# Matching a target volume per atom within a set of crystals of two elements

We searched 11 crystals of two elements for a volume per atom of 15.51 Å³ (within 0.20 Å³). The volume per atom of each candidate was computed in turn with HSE06 in the unnamed plane-wave code. Below, the candidates are listed together with their known mean atomic mass.

| candidate | structure | mean atomic mass (u) |
|---|---|---|
| TiW | Cmmm | 115.9 |
| FeCo | CsCl type | 57.4 |
| AlNi2 | I4/mmm | 48.1 |
| CuPt | P4/mmm | 129.3 |
| NbAu3 | P4/mmm | 171.0 |
| In2Pt | antifluorite | 141.6 |
| Ta3Rh | Pm-3n | 161.4 |
| VW | CsCl type | 117.4 |
| Ti3Al | Cu3Au type | 42.6 |
| GaN | rock salt | 41.9 |
| GeC | Iba2 | 42.3 |

In earlier results for crystals of two elements, candidates with a higher mean atomic mass mostly also had a larger volume per atom, so we let the mean atomic mass steer the search.

1. The search starts with AlNi2, which gives 11.27 Å³.
2. Being below the target, this calls for a candidate with a higher mean atomic mass. TiW, at 115.9 u, gives 15.96 Å³.
3. The result exceeds the target, which points to a lower mean atomic mass. We therefore take FeCo (57.4 u) and obtain 11.81 Å³.

In short, the search comes up empty. Judging by the results so far and the rule we followed, the wanted crystal should have a mean atomic mass between 57.4 u and 115.9 u, but the candidates not yet computed all lie outside this range. The closest value we obtained was 15.96 Å³, for TiW.